# Finding the pressure that gives AlGaIn2S6 (P-6m2) a set minimum direct gap

GPAW calculations with HSE06@PBE guide the search. The target is a minimum direct gap of 1.32 eV for AlGaIn2S6 (P-6m2), within 0.02 eV. We vary the pressure. The crystal structures come from an earlier relaxation with PBEsol. The runs exist for 0, 1, 2 and 4 GPa, and for no other settings.

The search starts at 2 GPa, with a result of 1.48 eV.

The result lies too high. A single run cannot show the trend. We test 0 GPa and get 1.32 eV. That is close enough to 1.32 eV, and we stop here after two runs.